Band gap of GaIn2N3 (P-3m1) as a function of biaxial strain in the (10-10) plane

Calculations with r2SCAN, carried out in VASP, are used to find the biaxial strain in the (10-10) plane that brings the band gap of GaIn2N3 (P-3m1) to 0.988 eV, within 0.010 eV. The crystal structures had been relaxed with LDA before these calculations. The data cover the settings 0, +0.75, +1.5 and +2.25 % and no others.

The search begins at 0 %, with a result of 1.153 eV. Too high a value at the very first setting, which lies at one end of the range, leaves settings on one side only. Of these, +1.5 % is tried next and gives 0.988 eV. That result meets the target of 0.988 eV within the tolerance, so no further runs are needed.